Selecting from crystals of space group R3m by mean nearest-neighbour distance

Calculations with PBE+rVV10L in VASP are used to search 11 crystals of space group R3m. The target is a mean nearest-neighbour distance of 2.361 Å, with a tolerance of 0.020 Å. One candidate is calculated at a time. We already know the mean atomic mass of all candidates. It is listed below.

```
candidate  mean atomic mass (u)
Al2Ga3Sb5                    87
MoS2                         53
InBSbP                       70
GaAlAs2                      62
SnPb4SeS4                   115
ZnGeAs2                      72
AlGaBi2                     129
GaAlP2                       40
BiSbTe3                     143
SiPbP2                       74
NiAgAsCl                     69
```

Among crystals of space group R3m, a higher mean atomic mass mostly goes with a larger mean nearest-neighbour distance. We use this to guide the search.

A first calculation, for GaAlAs2, gives a mean nearest-neighbour distance of 2.475 Å.

This is too high. The next candidate should have a lower mean atomic mass. We take MoS2, with a mean atomic mass of 53 u. It gives 2.408 Å.

On a linear estimate, the target corresponds to a mean atomic mass of about 47 u. The nearest remaining candidate is GaAlP2, with a mean atomic mass of 40 u. It yields 2.376 Å.

With this result the target is met. The search ends here.